## Search for the pressure that yields a target lattice parameter c in Si2GeSn3N8 (Cm)

A target lattice parameter c of 5.9666 Å for Si2GeSn3N8 (Cm), within 0.0040 Å, is approached by varying the pressure, with each run computed using r2SCAN in the unnamed code. Calculations were restricted to 0, 2.5, 5 and 10 GPa.

The first run, at 5 GPa, gives 5.9461 Å.
The current value was too low. Given that pressure usually shortens the lattice parameters, a run at 0 GPa was carried out, and 5.9904 Å was found.
From a straight line through the two most recent results, the target is expected at about 2.7 GPa. At 2.5 GPa, the nearest available setting, 5.9678 Å is obtained.
With this value, the target of 5.9666 Å is reached within the tolerance after three runs, and the search was stopped.